### How the biaxial strain in the (0001) plane controls the volume per atom of Mn2Sn (P6_3/mmc)

We want the biaxial strain in the (0001) plane at which Mn2Sn (P6_3/mmc) has a volume per atom of 16.6 Å³, give or take 0.1 Å³. To find it we run PET-OMat-S calculations with UPET 0.3.1. What we have to work with is a fixed set of settings, namely -2, -1, 0, +1 and +2 %.

The first run is at 0 %, and it comes out at 16.1 Å³. The value so far is too low, and since stretching a crystal usually gives it more volume, the next setting to try is +1 %, which gives 16.3 Å³. From the last two runs, a straight line suggests about +2.5 %. So +2 % is next, being the nearest we have, and it comes out at 16.6 Å³. That result is within the tolerance, and the search ends.